## A target linear thermal expansion coefficient at 300 K among crystals of space group Pnnm

This search looks for a crystal with a linear thermal expansion coefficient at 300 K of 8.5 ×10⁻⁶/K, within 0.2 ×10⁻⁶/K, among 9 crystals of space group Pnnm. The linear thermal expansion coefficient at 300 K is calculated with PET-OMAD-S in UPET 0.3.1, one candidate at a time. Earlier calculations provide the starting data. The table lists the Debye temperature for each candidate.

| candidate | elastic Debye temperature (K) |
|---|---|
| OsS2 | 472.12 |
| FeTe2 | 338.81 |
| FeS2 | 695.18 |
| RuP2 | 582.03 |
| FeP2 | 726.26 |
| FeAs2 | 466.05 |
| CdCl2 | 211.65 |
| FeSe2 | 456.38 |
| RuSe2 | 393.17 |

For crystals of space group Pnnm, earlier results show a trend. Where the Debye temperature is higher, the linear thermal expansion coefficient at 300 K is mostly smaller. The choice of candidates follows this trend.

The search starts with OsS2. The result is 6.3 ×10⁻⁶/K. This result is too low. The next candidate therefore has a lower Debye temperature. It is RuSe2, with a Debye temperature of 393.17 K. Its result is 8.4 ×10⁻⁶/K. The sought crystal has been found. No further candidates are checked.